For SiGeSnN4 (Pm), the biaxial strain in the (100) plane giving a band gap of 1.24 eV, to within 0.03 eV, was sought through a series of calculations with PBE in CP2K. The available settings were limited to 0, +1.5, +3 and +4.5 %, and no runs were made at other values.

Starting at 0 %, the calculation returned 1.64 eV. The value from the first run was too high, and that run had already used a setting at the limit of the range. This left settings on one side only. The run with +3 % gave 1.26 eV. With this value inside the tolerance, the search was complete after two runs.